**Finding a crystal with the right band gap among crystals of space group Pmm2 that contain bromine**

We have 13 crystals of space group Pmm2 that contain bromine, and we want the one whose band gap comes to 2.19 eV, give or take 0.09 eV. Each candidate gets its own HSE06@PBE calculation in GPAW. We took the structures as relaxed with PBE+D3(BJ) and did not relax them again. Here is the mean atomic mass of each candidate, known before the search starts.

| candidate | mean atomic mass (u) |
|---|---|
| ZnCdI2Br2 | 98.57 |
| In2BrClO2 | 62.83 |
| MgZnI2Br2 | 83.88 |
| CdHg3I5Br3 | 132.37 |
| MgPbI2Br2 | 107.52 |
| Zr2BrN2Cl | 54.30 |
| CdHg3I2Br6 | 120.62 |
| SrPbAsBr | 112.41 |
| SrHgPBr | 99.77 |
| MgCdI2Br2 | 91.72 |
| CdHgI2Br2 | 121.10 |
| CdHg3Br8 | 112.78 |
| CdHg3I3Br5 | 124.53 |

For crystals of space group Pmm2 that contain bromine, earlier results suggest that a higher mean atomic mass mostly goes with a smaller band gap. That tells us which candidate to try.

Our first choice is Zr2BrN2Cl, and we get 3.12 eV. The result exceeds the target. The next choice, MgZnI2Br2, has a higher mean atomic mass of 83.88 u and gives 3.28 eV. That went the wrong way: MgZnI2Br2 took us away from the target. The mean atomic mass is only a rough guide. Since the result was above the target, we moved to a higher mean atomic mass and took CdHg3Br8 (112.78 u), which gave 2.55 eV. A straight line through the last two results puts the target at a mean atomic mass of about 127.03 u. Of the crystals left, CdHg3I3Br5 comes closest with 124.53 u, and it gives 2.12 eV. This result is close enough to 2.19 eV, which makes it the crystal we were after.